### Finding a crystal with a given shear modulus among crystals that contain lithium

We search 13 crystals that contain lithium for one with a shear modulus of 89.08 GPa. A deviation of up to 1.00 GPa is accepted. Each candidate is calculated in turn with PET-MAD-S 1.6 in UPET. The following table lists the volume per atom of the candidates. Each value is taken from earlier calculations.

```
candidate             volume per atom (Å³)
Li2InPb (I4/mmm)                      20.8
Li2AlInTe4 (I-4)                      31.6
Li2AuSn (F-43m)                       17.0
LiAlCd2Se4 (I-42m)                    25.9
Li3Hg (Fm-3m)                         17.1
CsLiTeO4 (I-4)                        20.5
Li7Ag2N3 (R-3m)                       11.6
Li2AlRh (F-43m)                       13.2
Na3LiAgBr2Cl3 (Imm2)                  22.5
LiHg (CsCl type)                      17.9
NaLi5Br2Cl4 (C2/m)                    19.0
LiAl2AgSe4 (I-4)                      23.9
LiTaO3 (R3c)                          10.5
```

Earlier results for crystals that contain lithium show a pattern. Those with a larger volume per atom mostly have a lower shear modulus. This guides our choice among them. First, NaLi5Br2Cl4 is calculated. Its shear modulus is 17.88 GPa. The result is too low. The search moves to a smaller volume per atom. The next candidate is LiTaO3, at 10.5 Å³. It yields 89.01 GPa. This is within the tolerance of the target. This crystal is the one we were looking for.